### Finding the share of Sn replaced by In that gives CuSn (NiAs type) a target lattice parameter c

We search for the share of Sn replaced by In that brings the lattice parameter c of CuSn (NiAs type) to 4.9718 Å within 0.0009 Å, using PET-OMAD-S in UPET. Runs are available at 0, 6.25, 12.5 and 25 % and at no other setting.

The search begins at 0 %, which gives 4.9778 Å.

With the first run at an end setting already too high, the search continues in the one direction left open. It tries 12.5 % and obtains 4.9713 Å.

That meets the target of 4.9718 Å within the tolerance, and the search stops after two runs.

Between the runs, the value would reach exactly 4.9718 Å at about 11.54 %.